The search covers 14 crystals of space group P4/mmm, looking for a Young's modulus of 453.4 GPa within 8.0 GPa, and each candidate is calculated individually with r2SCAN in VASP.

Earlier calculations already give the mean nearest-neighbour distance for every candidate, as listed here:

| candidate | mean nearest-neighbour distance (Å) |
|---|---|
| AgPt | 2.7659 |
| KMg4As2P | 2.7527 |
| CaCdO2 | 2.3763 |
| NiPd | 2.6075 |
| GeSnSe2 | 2.9143 |
| Ga2CoIr | 2.5671 |
| MnGa2 | 2.5260 |
| SrCa2AsBr3 | 3.0080 |
| BaSrZr2O6 | 2.2530 |
| CoSiGe | 2.3507 |
| CsGeI2F | 2.8735 |
| ZrMoC2 | 2.2455 |
| CsMg4As2P | 2.7787 |
| HgPd | 2.8728 |

Among crystals of space group P4/mmm, earlier results indicate that a larger mean nearest-neighbour distance usually goes with a lower Young's modulus. That trend is used to guide the search. The first candidate is CsMg4As2P, and its Young's modulus comes out at 53.2 GPa. The value falls short, so the next choice is ZrMoC2, whose mean nearest-neighbour distance of 2.2455 Å is smaller. Its result is 457.3 GPa. Since this meets the target value 453.4 GPa, the search is finished.